Which strain along [001] under uniaxial stress gives SrTiO3 (Amm2) a minimum direct gap of 4.49 eV, within 0.04 eV? Runs with B3LYP in Quantum ESPRESSO are used to find it. The input structures had been relaxed with PBE. Runs are available only at -3, -1.5, 0, +1.5 and +3 %.

The first setting is 0 %. It gives 4.36 eV. The result is too low. To learn the direction, a second run is made at −1.5 %. It gives 4.24 eV.

A straight line through the last two results meets the target near +1.6 %. The run at +1.5 % gives 4.51 eV. No further runs are needed. The tolerance is met.

All runs are listed below in the order they were made.

\begin{tabular}{lr}
\hline
strain (\%) & minimum direct gap (eV) \\
\hline
0 & 4.36 \\
-1.5 & 4.24 \\
1.5 & 4.51 \\
\hline
\end{tabular}